This search aims to identify, among 13 crystals of space group R-3m, one whose maximum zone-centre phonon frequency without LO shift equals 726 cm⁻¹ within 7 cm⁻¹. The maximum zone-centre phonon frequency without LO shift of each candidate is computed individually with vdW-DF-C09 in SIESTA 5.4.2. The table below lists the volume per atom of each candidate, as obtained in earlier calculations.

\begin{tabular}{lr}
\hline
candidate & volume per atom (Å³) \\
\hline
Sb2Te2Se & 30.92 \\
HgCl2 & 24.63 \\
CaCl2 & 26.16 \\
Bi2Te3 & 34.47 \\
GaHgSe2 & 21.84 \\
CdCl2 & 23.93 \\
NiBr2 & 22.37 \\
LiAsBr4 & 24.22 \\
NaGaSe2 & 21.87 \\
LiLaBr4 & 26.99 \\
LiBiBr4 & 27.38 \\
LiAlO2 & 8.23 \\
NbAgP2 & 16.77 \\
\hline
\end{tabular}

In earlier results for crystals of space group R-3m, the volumes per atom and maximum zone-centre phonon frequencies without LO shift mostly move in opposite directions: a larger volume per atom goes with a lower maximum zone-centre phonon frequency without LO shift. The search draws on this.

For NiBr2, the first candidate, the result is 210 cm⁻¹. Because the result lies below the target, the choice falls on a crystal with a smaller volume per atom, namely LiAlO2 (8.23 Å³). The calculated value is 723 cm⁻¹. This crystal is therefore the one sought, and the search ends here.